Matching a required minimum direct gap within crystals of four elements

Among 15 crystals of four elements, a minimum direct gap of 0.819 eV, within 0.040 eV, is sought. Each candidate is calculated in turn with optB88-vdW in VASP 6.6.1. The crystal structures had been relaxed with rVV10 before these calculations.

The following table gives the known mean atomic mass of each candidate.

| candidate | structure | mean atomic mass (u) |
|---|---|---|
| SiPbTeC | R3m | 94 |
| GeSnTeSe | R3m | 99 |
| WMo3Te3Se5 | P3m1 | 104 |
| Si4Sn4Te9S3 | P1 | 92 |
| SnBiSbTe4 | R3m | 137 |
| YPbPI2 | P-6m2 | 116 |
| GeSb2Te3Se | R3m | 111 |
| W3MoTeSe7 | Cm | 111 |
| Ge3SnSe2S2 | Pm | 70 |
| GeBiSbTe4 | R3m | 131 |
| WMo3Te6Se2 | P3m1 | 116 |
| W3MoSe2S6 | P3m1 | 83 |
| Sn4TeSeS2 | Pm | 93 |
| YPbSbI2 | P-6m2 | 134 |
| Ge4Sn4Te9S3 | P1 | 100 |

Among crystals of four elements, those with a higher mean atomic mass have mostly had a smaller minimum direct gap in earlier results, and the search uses this. First candidate: SiPbTeC. Its minimum direct gap comes out as 0.475 eV. The value lies below the target, so Ge3SnSe2S2 is chosen for its lower mean atomic mass, 70 u. It yields 1.200 eV. The last two results, joined by a straight line, suggest a mean atomic mass of about 83 u. The nearest candidate still available is W3MoSe2S6 at 83 u. It gives 0.947 eV. Drawing a straight line through the two most recent results points to a mean atomic mass of roughly 90 u. Among the candidates left, Si4Sn4Te9S3 lies closest, at 92 u, and its calculation returned 1.024 eV. Against the rule of thumb, Si4Sn4Te9S3 moved the result away from the target. The mean atomic mass does not decide alone. With the value too high, Sn4TeSeS2 is tried next for its higher mean atomic mass of 93 u. Result: 0.822 eV. The result is within the tolerance. This crystal is the one sought, found after five runs.